## Finding the biaxial strain in the (111) plane that gives YN (rock salt) a chosen density

At what biaxial strain in the (111) plane is the density of YN (rock salt) equal to 6.01 g/cm³, within 0.01 g/cm³? HSE06 calculations in the unnamed code give the answer. The available settings are -1.5, -1, -0.5 and 0 %, and no others can be run.

Starting at 0 % gives 5.88 g/cm³. -0.5 % comes next, because stretching a crystal usually lowers its density and the value so far is too low. It gives 5.92 g/cm³. A straight line through the last two runs reaches the target at about -1.62 %. The nearest available setting is -1.5 %, which gives 6.01 g/cm³. The result lies within the tolerance, so no further run is needed.

The table below lists all runs in the order they were made.

\begin{tabular}{lr}
\hline
strain (\%) & density (g/cm³) \\
\hline
0 & 5.88 \\
-0.5 & 5.92 \\
-1.5 & 6.01 \\
\hline
\end{tabular}